This entry determines, by calculations with PBEsol in VASP 6.6.1, the strain along [110] under uniaxial stress that brings the volume per atom of GaAlN2 (P4/mmm) to 8.828 Å³ within 0.005 Å³. The available runs are limited to the settings -1.5, -0.75, 0, +0.75 and +1.5 %.

At 0 %, the starting point, the result is 8.875 Å³. The last value was too high, and stretching a crystal usually gives it more volume. Accordingly, −0.75 % is tried next and yields 8.850 Å³. A straight line through the last two runs reaches the target at about −1.41 %. The nearest available setting, −1.5 %, gives 8.825 Å³. That result lies within the tolerance, and the search is complete.